To find a crystal among 12 crystals of space group P-4m2 whose minimum optical phonon frequency equals 25.68 cm⁻¹ within 5.00 cm⁻¹, we calculated the minimum optical phonon frequency candidate by candidate using AM05 in SIESTA 5.4.2. Values of the bulk modulus for all candidates are available from earlier calculations and are listed below.

```
candidate	bulk modulus (GPa)
GaInSb2	44.01
Al2SbP	65.26
Al4AsP3	79.57
YGaN2	130.61
NaAgHgTe2	38.54
KMgScN2	50.26
Rb3K3Cu2O2	20.17
NaLiHgTe2	33.39
Ga2SbP	61.07
In2SbP	49.41
GaBN2	261.42
Rb3K3Ag2O2	17.62
```

Since earlier results for crystals of space group P-4m2 show that a higher minimum optical phonon frequency is mostly found where the bulk modulus is higher, the search was directed accordingly. We began with YGaN2, for which the calculation yields 158.60 cm⁻¹. As the value lies above the target, the search continued with NaLiHgTe2, which has a lower bulk modulus of 33.39 GPa and gives 29.97 cm⁻¹. Its value matches the target of 25.68 cm⁻¹ within the tolerance, so this is the crystal that was sought.